# Candidate search for a given density among crystals of three elements

Search among 11 crystals of three elements for a density of 4.880 g/cm³, within 0.400 g/cm³. Method: PET-MAD-S 1.6 in UPET, one candidate per run. Candidates and their known mean atomic mass:

```
candidate,mean atomic mass (u)
CrTeO6 (P4mm),34.45
InPtSn (half-Heusler),142.87
ZrHfN2 (Pmmn),74.43
YIn2N3 (Cmcm),60.09
WMoC (P3m1),97.27
HfTiO4 (Cmmm),48.39
K3SiF7 (P4/mbm),25.31
Rb5ICl4 (P4/mmm),69.60
Ge4SnPb3 (P3m1),128.85
InAu2Sb (P-6m2),157.63
Ta5NbC6 (Pmmm),89.14
```

Guide for the choice: in earlier results on crystals of three elements, those with a higher mean atomic mass mostly had a higher density.

First candidate: K3SiF7. Its density is 2.880 g/cm³. That is too low. Next comes a crystal with a higher mean atomic mass: HfTiO4, at 48.39 u. It gives 7.013 g/cm³. A straight line through the last two results puts the target at a mean atomic mass of about 36.48 u. Nearest among those left: CrTeO6 (34.45 u), giving 4.441 g/cm³. In total, three runs were made. The wanted mean atomic mass was expected between 34.45 u and 48.39 u, judging by the results and the rule that directed the search. The untried candidates all lie outside this range. The closest result belongs to CrTeO6: 4.441 g/cm³.